The target is a Debye temperature of 203.10 K, within 7.00 K. The candidates are 12 crystals that contain cadmium. They are calculated one after the other with PET-OMAD-S in UPET.

Each candidate's mean atomic mass is already available. The table shows it:

```
candidate    structure  mean atomic mass (u)
ZnCd2Se3         I-4m2                  87.9
BeCdSi2As4         I-4                  59.7
CdHgAs4           F222                 102.1
Zn2CdSe2S        I-4m2                  72.2
Ca4ZnCdN4         Cmmm                  39.4
Zn2Cd3HgSe6         Cm                  95.2
Mg3CdTe4            Cm                  87.0
CdGeAs2          I-42d                  83.7
ZnCdTe2           P3m1                 108.2
Cd6Te2SeS3        P3m1                  92.1
Mg2ZnCd4Se7        R3m                  79.7
Zn3Cd3HgSe7        R3m                  91.9
```

Among crystals that contain cadmium, those with a higher mean atomic mass mostly have a lower Debye temperature. We use this trend to choose the next candidate. The search begins with Ca4ZnCdN4. The result is 415.15 K. The result is above the target, so we pick a crystal with a higher mean atomic mass. This is Cd6Te2SeS3, with 92.1 u. It yields 182.58 K. By a linear estimate, the target corresponds to a mean atomic mass of about 87.5 u. Among those left, ZnCd2Se3 (87.9 u) is closest. The calculation gives 206.41 K. Its result meets the target of 203.10 K. This crystal is the answer.